Locating a crystal with a specified shear modulus among crystals of space group Cc

Calculations with MACE-MPA-0 in MACE were made, one candidate at a time, to find which of 12 crystals of space group Cc reached a shear modulus of 15.1 GPa, within 2.0 GPa.

Before the search, the mean nearest-neighbour distance of every candidate was available from earlier work, and these values were tabulated as follows.

| candidate | mean nearest-neighbour distance (Å) |
|---|---|
| Ca2MgTe3 | 2.9094 |
| ScIn2N3 | 2.1307 |
| Mg2SiSnO6 | 1.8396 |
| Lu4NbAlO10 | 1.9357 |
| Ca2MgS3 | 2.5652 |
| Al2Ga2CO4 | 1.8314 |
| Ca2MgSe3 | 2.6905 |
| MgAgAsS3 | 2.3767 |
| TaSbO5 | 1.9428 |
| ScInO3 | 2.1098 |
| AlGa2As3 | 2.4789 |
| PdPtSi2 | 2.4433 |

Among crystals of space group Cc, earlier results had shown that a larger mean nearest-neighbour distance was mostly accompanied by a lower shear modulus. I used this to choose the next candidate.

For the first candidate, Al2Ga2CO4, the calculation gave a shear modulus of 48.9 GPa. This was too high, so a crystal with a larger mean nearest-neighbour distance was tried next: MgAgAsS3, with a mean nearest-neighbour distance of 2.3767 Å. It gave 13.7 GPa. With this result the crystal being looked for had been found, after two runs.